Runs with G0W0@PBE in VASP are used to find the biaxial strain in the (0001) plane that brings the band gap of Si4SnC5 (P3m1) to 1.207 eV, within 0.020 eV. The crystal structures come from an earlier relaxation with PBE. The choice is limited to -3.6, -2.4, -1.2 and 0 %, since runs are possible only there.

The first result, at -3.6 %, is 0.858 eV. Too low at the end of the range: the first run leaves only one side to search. Running -1.2 % next gives 1.197 eV. This meets the target of 1.207 eV within the tolerance after two runs.